A target formation energy among crystals that contain zirconium

The task is to pick, from 9 crystals that contain zirconium, one with a formation energy of -2.51 eV/atom, allowing 0.07 eV/atom either way. The formation energy of each candidate is calculated with PBE in Quantum ESPRESSO, one at a time.

Earlier calculations already give the mean nearest-neighbour distance of each candidate, as listed in the following table.

\begin{tabular}{lr}
\hline
candidate & mean nearest-neighbour distance (Å) \\
\hline
ZrHf5N6 (C2/m) & 2.2610 \\
Zr4AlCdC2 (P-6m2) & 2.5057 \\
Zr2HfTiSi4 (Pm) & 2.5736 \\
Ca2ZrHfS6 (R3) & 2.6015 \\
Zr2TiS6 (P-3m1) & 2.5278 \\
ZrSiO4 (I4\_1/a) & 1.7469 \\
ZrHf3N4 (Imm2) & 2.2714 \\
ZrS2O6 (Pa-3) & 1.6134 \\
Li2ZrWO6 (R3) & 1.9679 \\
\hline
\end{tabular}

Earlier results for crystals that contain zirconium show that those with a larger mean nearest-neighbour distance mostly have a higher formation energy. We used this to guide our choice of candidates.

We begin the search with ZrHf5N6 and obtain a formation energy of -1.72 eV/atom. The result is above the target. Following the rule of thumb, we turn to a smaller mean nearest-neighbour distance and try Li2ZrWO6 (1.9679 Å), which gives -2.56 eV/atom. This is the crystal we were looking for, so the search ends here after two runs.